The uniaxial stress of TiTaC2 (R-3m) as a function of strain along [1-100] under uniaxial stress

The question for TiTaC2 (R-3m) is which strain along [1-100] under uniaxial stress puts its uniaxial stress at −4.1 GPa, allowing 0.9 GPa either way. We find out with PET-OMAD-S calculations in UPET. Only the settings -2.4, -1.2, +1.2 and +2.4 % were available for the calculations.

Our first run is at +2.4 %, and it comes out at 8.8 GPa. The value so far is too high. Since more stretching needs more tensile stress, the next setting should lie on the side that corrects this, so we try −1.2 %, which gives −4.4 GPa. With this result inside the tolerance, we can stop the search.